**Searching crystals that contain lanthanum for a target maximum zone-centre phonon frequency without LO shift**

The task is to find which of 11 crystals that contain lanthanum has a maximum zone-centre phonon frequency without LO shift of 743 cm⁻¹, within 20 cm⁻¹. The maximum zone-centre phonon frequency without LO shift is calculated for one candidate at a time, with SevenNet-l3i5 in SevenNet.

For each candidate, the bulk modulus is known from previous calculations. The table collects these values.

| candidate | structure | bulk modulus (GPa) |
|---|---|---|
| KLaHf2Se6 | P4/mmm | 64.5 |
| LaGa2BiO6 | P4/mmm | 182.9 |
| La3InO | Pm-3m | 63.7 |
| La2LuScO6 | P-6m2 | 129.8 |
| NaLaHf2O6 | P4/mmm | 170.1 |
| RbLaSn2S6 | P4/mmm | 55.0 |
| NaLaSi2O6 | P4/mmm | 171.9 |
| La3AlO6 | Amm2 | 125.1 |
| La2ScAlO6 | R3 | 111.8 |
| La2Hf2O7 | Cmc2_1 | 112.6 |
| La2TiSnO6 | R-3 | 90.6 |

Among crystals that contain lanthanum, a higher bulk modulus mostly goes with a higher maximum zone-centre phonon frequency without LO shift. Earlier results show this. The choice of candidate follows from it.

The search starts with La2TiSnO6. The result is 604 cm⁻¹. Too low. The next pick is La3AlO6, whose bulk modulus is higher, at 125.1 GPa. The result is 552 cm⁻¹. The value for La3AlO6 lies further off than before. Other things besides the bulk modulus matter. The search proceeds. To raise the value, NaLaHf2O6 was calculated next, its bulk modulus being 170.1 GPa and thus higher. The result was 759 cm⁻¹. That is the crystal looked for. No further candidates are needed.